**Setting strain along [0001] under uniaxial stress to reach a given volume per atom in KAgMo2C2 (P-6m2)**

The strain along [0001] under uniaxial stress giving KAgMo2C2 (P-6m2) a volume per atom of 15.91 Å³ (within 0.01 Å³) is sought. Each run uses PBE in GPAW 26.7.0. Runs are available only at -1.5, -0.75, 0, +0.75 and +1.5 %.

Run 1, at +0.75 %: 15.83 Å³. Because stretching a crystal usually gives it more volume, a value that is too low calls for a step toward +1.5 %. Run at +1.5 %: 15.91 Å³. That meets the tolerance. No further runs needed.